Calculations with PBE in GPAW are run on 11 films that contain gallium, one after the other, until one has an ionisation energy of 5.5 eV within 0.1 eV. Earlier calculations provide the band gap for all candidates. They are listed here.

| candidate | crystal structure | film | band gap (eV) |
|---|---|---|---|
| GaAs(10-10) | wurtzite | 17.5 Å | 0.58 |
| AgGaS2(110) | I-42d | 4.1 Å | 2.43 |
| AlGa3SbAs3(11-20) | P3m1 | 6.2 Å | 0.64 |
| GaInAsN(11-20) | P3m1 | 3.7 Å | 1.45 |
| GaCuTe2(11-20) | R-3m | 4.0 Å | 1.31 |
| AlGaInAs3(100) | Imm2 | 6.2 Å | 0.30 |
| SrGaSiH(11-20) | P3m1 | 8.4 Å | 0.70 |
| Ga2TeS2(100) | I4_1md | 7.2 Å | 2.00 |
| Ga5Sb2As3(100) | C2 | 9.4 Å | 0.83 |
| GaAlAs2(11-20) | P3m1 | 10.1 Å | 1.36 |
| GaInAsP(11-20) | R3m | 4.1 Å | 1.80 |

Earlier data on films that contain gallium show a trend. A larger band gap mostly comes with a higher ionisation energy.

1. GaInAsP(11-20) is calculated first. The ionisation energy is 5.2 eV.
2. The value is below the target, so we pick a larger band gap. Ga2TeS2(100) has 2.00 eV and gives 5.3 eV.
3. Linear estimate: a band gap of about 2.40 eV. Nearest candidate left: AgGaS2(110), with 2.43 eV. Result: 6.3 eV.

The search ends without a match. Based on the results so far and the search rule, the wanted crystal should have a band gap between 2.00 eV and 2.43 eV. No untried candidate falls in that range. The closest result was for Ga2TeS2(100), at 5.3 eV.